Screening crystals of space group R-3m for a target Young's modulus

Out of 12 crystals of space group R-3m, we want the one with a Young's modulus of 63.0 GPa, within 10.0 GPa. Calculations use r2SCAN+rVV10 in VASP and treat one candidate at a time. Earlier calculations give the mean nearest-neighbour distance of each candidate, as listed in the table below.

```
candidate  mean nearest-neighbour distance (Å)
HfGeN2                                   2.267
As                                       2.521
InAgO2                                   2.100
GaInN2                                   2.189
As2Te2Se                                 2.806
C                                        1.419
InAuO2                                   2.080
Bi2Te2Se                                 3.057
GeSnN2                                   2.292
SnPbBr4                                  3.013
ZrGeN2                                   2.290
SnPbI4                                   3.209
```

Earlier results for crystals of space group R-3m show that those with a larger mean nearest-neighbour distance mostly have a lower Young's modulus. We use this to decide which candidate to try next. The first calculation, for InAgO2, gives 81.9 GPa. That is too high, so the next candidate has a larger mean nearest-neighbour distance: GaInN2, with 2.189 Å. It gives 286.1 GPa. Here the trend breaks down: GaInN2 ends up further from the target. We keep in mind that the mean nearest-neighbour distance is only a rough guide and continue. We need a lower value and therefore a larger mean nearest-neighbour distance. The next candidate, SnPbI4 (3.209 Å), yields 18.2 GPa. The linear estimate through the last two points is a mean nearest-neighbour distance of about 3.038 Å. We calculate Bi2Te2Se, whose mean nearest-neighbour distance of 3.057 Å is closest, and get 46.7 GPa. Fitting a straight line to the last two results points to a mean nearest-neighbour distance of about 2.970 Å. The nearest candidate left is SnPbBr4 with 3.013 Å, and we find 18.1 GPa. This is a step in the wrong direction: SnPbBr4 moved away from the target even though the mean nearest-neighbour distance suggested otherwise. We carry on. With the value too low, the next choice is As2Te2Se, which has a smaller mean nearest-neighbour distance of 2.806 Å and gives 57.4 GPa. The search ends here, since this is the crystal we wanted.